We search among 9 crystals that contain zirconium for one with an effective hole mass of 0.895 mₑ within 0.020 mₑ, computing one candidate after the other with rev-vdW-DF2 in VASP 6.6.1.

From earlier calculations we already know the band gap of every candidate. The table collects these values.

| candidate | structure | band gap (eV) |
|---|---|---|
| ZrPt2SnS8 | P2 | 1.2 |
| ZrHf4Se10 | C2/m | 0.3 |
| ZrSnCl6 | P-31m | 2.4 |
| ZrSn4Se2S8 | P3m1 | 0.5 |
| ZrSnSe3S | P3m1 | 0.4 |
| ZrSn2SeS5 | P3m1 | 0.6 |
| ZrHfPtSe6 | R3 | 0.5 |
| Zr4HfPtS12 | C2/m | 0.8 |
| ZrPt2S6 | P-31m | 0.9 |

Among crystals that contain zirconium, a larger band gap mostly goes with a larger effective hole mass, according to earlier results. This guides our choice of candidates.

1. The first candidate is ZrPt2SnS8, and its effective hole mass comes out as 1.026 mₑ.
2. The value lies above the target, so the next candidate has a smaller band gap: Zr4HfPtS12 at 0.8 eV, giving 0.880 mₑ.

That matches the target 0.895 mₑ within the tolerance, and the search stops at this crystal after two runs.